For Sb3AsTe3Se3 (Cm), the pressure giving a mean nearest-neighbour distance of 2.7409 Å within 0.0008 Å is located by calculations with PBE+D3(BJ) in SIESTA 5.4.2. Runs can be performed at 0, 2, 4 and 6 GPa, and at no other setting.

Run 1 is made at 0 GPa and gives 2.7500 Å.
It is known that pressure usually brings the atoms closer together. As the value was too high, the search moved to 2 GPa, and the result was 2.7463 Å.
A straight line through the last two runs reaches the target at about 4.9 GPa. The nearest available setting is 4 GPa, which gives 2.7410 Å.
This lies within the tolerance of the target value, and the search ends here.